Among 13 films with (10-10) faces, which has a surface energy of 2.53 J/m², within 0.10 J/m²? We calculate the surface energy for one candidate after another with PET-MAD-S 1.6 in UPET 0.3.1.

For each candidate, the mean nearest-neighbour distance from earlier calculations is:

| candidate | crystal structure | film | mean nearest-neighbour distance (Å) |
|---|---|---|---|
| AlCu(10-10) | R-3m | 4.0 Å | 2.4691 |
| TaNb2C3(10-10) | P-3m1 | 11.0 Å | 2.1210 |
| Ta2V3Si(10-10) | P6_3/mmc | 8.6 Å | 2.5068 |
| WN(10-10) | wurtzite | 10.1 Å | 1.9869 |
| ZrTiN2(10-10) | R-3m | 3.6 Å | 2.0202 |
| Mg2ZnO3(10-10) | P-3m1 | 5.2 Å | 1.9449 |
| AuSn(10-10) | NiAs type | 3.8 Å | 2.7606 |
| ZnTe(10-10) | wurtzite | 15.1 Å | 2.6046 |
| PdBi(10-10) | NiAs type | 7.4 Å | 2.7858 |
| Zr2HfCN2(10-10) | P-3m1 | 11.2 Å | 2.1817 |
| CdS(10-10) | P6_3mc | 7.3 Å | 2.4468 |
| Mg(10-10) | hcp | 16.5 Å | 3.1423 |
| TiNbC2(10-10) | R-3m | 3.6 Å | 2.0514 |

For films with (10-10) faces, earlier results indicate that the surface energy is mostly lower where the mean nearest-neighbour distance is larger. The choice of candidates follows this trend.

1. The first candidate is CdS(10-10). Its surface energy comes out as 0.47 J/m².
2. The result falls short of the target. We therefore choose Mg2ZnO3(10-10), whose mean nearest-neighbour distance is smaller (1.9449 Å), and obtain 2.54 J/m².

Since this agrees with the target 2.53 J/m², the crystal sought has been found.